We look for the biaxial strain in the (001) plane that brings the volume per atom of ScAlO3 (C2/m) to 11.952 Å³, within 0.040 Å³, calculating each setting with PBEsol in VASP. Only the settings 0, +1.5, +3 and +4.5 % are available, so the search is limited to these values.

The search opens with a run at 0 %, which gives 11.217 Å³. Our value is too low, and stretching a crystal usually gives it more volume. The search therefore moves to +3 %, where we get 11.704 Å³. Following a straight line through the two latest results, the target should lie near +4.5 %. The run at +4.5 %, the nearest setting, gives 11.956 Å³. The value lies within the tolerance of the target, so no further runs are needed.